Among 8 crystals of space group Aem2, one with a band gap of 2.559 eV within 0.060 eV is sought. Each candidate is calculated separately using rev-vdW-DF2 in VASP 6.6.1. The table below lists the mean nearest-neighbour distance of each candidate, taken from earlier calculations.

| candidate | mean nearest-neighbour distance (Å) |
|---|---|
| As5P | 2.4536 |
| GaBP2 | 1.9637 |
| GeSnO2 | 1.9875 |
| MgSnO2 | 2.0626 |
| GaBAs2 | 2.0640 |
| InBN2 | 1.6155 |
| GaBN2 | 1.5569 |
| GaBSb2 | 2.3843 |

The choice was guided by earlier results for crystals of space group Aem2, in which a larger mean nearest-neighbour distance mostly comes with a smaller band gap. The search begins with GeSnO2, which gives 1.521 eV. Because the result is too low, InBN2 is calculated next, as its mean nearest-neighbour distance of 1.6155 Å is smaller. It gives 0.936 eV. This result for InBN2 does not follow the rule of thumb, as it is further from the target. Other factors besides mean nearest-neighbour distance must matter. Since the value is too low, the next candidate should have a smaller mean nearest-neighbour distance. GaBN2 (1.5569 Å) is chosen and gives 2.568 eV. This crystal is therefore the one that was looked for.